This search looks for the pressure that gives ZnSnO2 (Pm) a mean nearest-neighbour distance of 2.0237 Å, allowing 0.0020 Å. All runs are done in VASP 6.6.1 with r2SCAN. The settings at which a run can be performed are 0, 4, 8 and 16 GPa, and no intermediate values are available.

Starting point: 4 GPa, with a result of 2.0493 Å. With the result too high, the search turns to the side indicated by physics: pressure usually brings the atoms closer together. Accordingly, 8 GPa is run next and returns 2.0410 Å. The last two runs define a straight line that meets the target at about 16.3 GPa. At 16 GPa, the nearest setting available, the result is 2.0233 Å. With this result inside the tolerance of the target, the search is complete.